I want the share of Y replaced by Sc that brings the volume per atom of YS (rock salt) to 20.172 Å³, within 0.200 Å³, and I find it through PBEsol calculations in Quantum ESPRESSO. The available settings are 0, 25, 50, 75 and 100 %. I cannot run the calculation at any other value.

The run at 50 % comes first and gives 18.848 Å³.

The value is below the target. With a single run I cannot tell which direction raises it, so I try 25 % next and get 19.619 Å³.

The straight line through the last two results crosses the target at about 7 %. At the nearest setting, 0 %, I get 20.302 Å³.

That is within the tolerance, so the search stops here.